For Mg2Ni (P6_222), we look for the biaxial strain in the (11-20) plane that brings the volume per atom to 17.42 Å³, within 0.05 Å³. The runs are done with PET-OMat-S in UPET. Runs can only be done at -1.2, 0, +1.2 and +2.4 %. Nothing in between is available.

Starting at 0 %, the calculation returns 16.98 Å³. We know that stretching a crystal usually gives it more volume. With the value so far too low, the next setting to try is +2.4 %. It gives 17.52 Å³. The target lies between the results at 0 % and +2.4 %, so the next run is at +1.2 %, between them. It gives 17.25 Å³. Between the neighbouring settings +1.2 % and +2.4 % the result passes 17.42 Å³, yet neither lands within the tolerance. +2.4 % is nearer, at 17.52 Å³. By straight-line interpolation, the target would be reached at about +2.0 %.